**Searching crystals that contain calcium for a given shortest interatomic distance**

Here the task is to find, among 13 crystals that contain calcium, a crystal whose shortest interatomic distance is 2.84 Å, with a tolerance of 0.04 Å. Each candidate is calculated separately with PBEsol, running the unnamed code.

I already know the mean atomic mass of all candidates. Here it is:

| candidate | mean atomic mass (u) |
|---|---|
| CaCd2P2 (P-3m1) | 65.37 |
| CsCaH3 (cubic perovskite) | 35.20 |
| CaSi2 (I4_1/amd) | 32.08 |
| Ca3GeO (Imma) | 41.77 |
| Ca2FeH6 (Fm-3m) | 15.78 |
| CaCl2 (Pnnm) | 36.99 |
| Ca2Si (Pnma) | 36.08 |
| CaMnO3 (cubic perovskite) | 28.60 |
| CaS (rock salt) | 36.07 |
| CaSi2 (R-3m) | 32.08 |
| CaCuO2 (Cmmm) | 33.91 |
| Cs2CaBr4 (I4/mmm) | 89.36 |
| CaTiO3 (cubic perovskite) | 27.19 |

Among crystals that contain calcium, a higher mean atomic mass has mostly gone with a larger shortest interatomic distance in earlier results, so I let that steer the search. The first candidate is CaTiO3. It gives 1.92 Å. The result is too low. The next candidate should have a higher mean atomic mass, so I take Cs2CaBr4, with 89.36 u, and obtain 2.81 Å. That meets the target 2.84 Å within the tolerance, so the search ends with this crystal.